The question is which of 11 films that contain oxygen has an electron affinity of 1.4 eV, within 0.1 eV. The electron affinity is calculated for one candidate at a time with r2SCAN in the unnamed plane-wave code.

The following table shows the band gap for each candidate. The values come from earlier calculations.

| candidate | crystal structure | film | band gap (eV) |
|---|---|---|---|
| ZnCdO2(110) | P4/mmm | 4.6 Å | 0.43 |
| SrSO3(010) | P2_1/m | 7.9 Å | 4.51 |
| SrTiO3(100) | I4/mcm | 5.5 Å | 3.54 |
| ZrHfO4(100) | P2_1 | 10.2 Å | 4.04 |
| KAg2AsO4(100) | I-42m | 11.8 Å | 1.00 |
| MgZnO2(010) | Pmc2_1 | 16.8 Å | 2.17 |
| ScInCu2O4(11-20) | P-3m1 | 6.5 Å | 0.84 |
| Mn2As2O7(110) | C2/m | 10.4 Å | 1.56 |
| BaO(001) | rock salt | 13.7 Å | 2.51 |
| Li2ScInO4(100) | I-4m2 | 10.6 Å | 3.14 |
| BSbO4(110) | I4_1/amd | 6.7 Å | 2.09 |

Among films that contain oxygen, a larger band gap mostly goes with a smaller electron affinity. This rule comes from earlier results. It is used to pick the next candidate.

The first candidate is Li2ScInO4(100). Its electron affinity comes out as 2.3 eV. The value is too high. The search moves to a larger band gap. For ZrHfO4(100), with 4.04 eV, the result is 3.5 eV. The calculation for ZrHfO4(100) did not bring the target closer. Clearly the band gap does not decide alone. The search continues. With the value too high, SrSO3(010) follows, with a larger band gap of 4.51 eV. It yields 1.4 eV. This is the crystal sought. The search stops after three runs.